For NaF (rock salt), I searched for the biaxial strain in the (001) plane that sets its band gap to 11.17 eV, within 0.02 eV, using G0W0@LDA in ABINIT. I used crystal structures that had already been relaxed with PBEsol. Only the following settings could be computed: -1.6, -0.8, 0, +0.8 and +1.6 %.

At 0 %, the result is 11.10 eV.

The result is too low, and I do not yet know which way to turn. At +1.6 %, I get 10.93 eV.

Drawing a straight line through the last two results, I expect the target near -0.66 %. I ran the closest available setting, -0.8 %, and got 11.17 eV.

That result lies within the tolerance, so three runs were all it took.